For GaAs (zinc blende), the strain along [111] under uniaxial stress was sought at which the mean nearest-neighbour distance equalled 2.4486 Å to within 0.0006 Å. All runs used SG4 in VASP. The available runs covered 0, +1.2, +2.4 and +3.6 %, and nothing in between or beyond.

At 0 %, the initial run yielded 2.4468 Å. The last result was too low. The next setting, +1.2 %, was chosen on the side indicated by the fact that stretching a crystal usually moves its atoms apart. It gave 2.4496 Å. The search ended without a match. 0 % and +1.2 % were adjacent settings whose results bracketed 2.4486 Å, yet both fell outside the tolerance. +1.2 % came closest at 2.4496 Å, and a straight line between the two results reached the target at roughly +0.8 %.